For PbSb2O6 (P-31m), the pressure is varied until the density reaches 7.65 g/cm³ within 0.04 g/cm³. Each run is a PBEsol calculation in VASP. At present, the runs are limited to 0, 3, 6 and 12 GPa.

The search opens with a run at 0 GPa, which gives 6.87 g/cm³. It is known that pressure raises the density. With the current value too low, the next setting is 6 GPa, and it gives 7.28 g/cm³. The last two runs, joined by a straight line, point to about 11.4 GPa. The nearest setting available is 12 GPa, and it gives 7.64 g/cm³. This is within the tolerance, so the search ends here.

For reference, the runs described above appear in the following table in the sequence in which they were performed.

```
pressure (GPa)  density (g/cm³)
0                          6.87
6                          7.28
12                         7.64
```